We go through 10 films that contain zinc one at a time, computing the ionisation energy with PBEsol in GPAW 26.7.0, until one lands within 0.05 eV of 7.12 eV. The table lists the band gap of every candidate, taken from earlier calculations.

```
candidate         crystal structure                     film  band gap (eV)
K4ZnAs2(11-20)                 R-3m                   11.4 Å            0.5
NaZnF3(001)                    Pnma                    5.4 Å            3.9
CdZnS2(11-20)                   R3m                    3.9 Å            2.4
MgZnSe2(11-20)                 P3m1                   10.2 Å            2.3
Zn4SeS3(11-20)                 P3m1                    7.7 Å            2.5
MgZn2O3(001)                   Immm                   13.5 Å            0.9
MgZn5O6(100)                     C2                   14.5 Å            1.3
ZnCdHgTe3(11-20)               P3m1                    9.0 Å            1.2
Zn2Cd3S5(010)                    Cm                    5.9 Å            1.9
Zn3AsP5(001)                      –  14 Å, As at the surface            1.3
```

Within films that contain zinc, earlier results show that a larger band gap mostly means a higher ionisation energy. The search relies on this rule for these crystals only.

We start with Zn4SeS3(11-20) and get 6.07 eV. We need a higher value and turn to NaZnF3(001), with a larger band gap of 3.9 eV. It returns 7.12 eV. That settles it. This crystal is the one sought, found after two runs.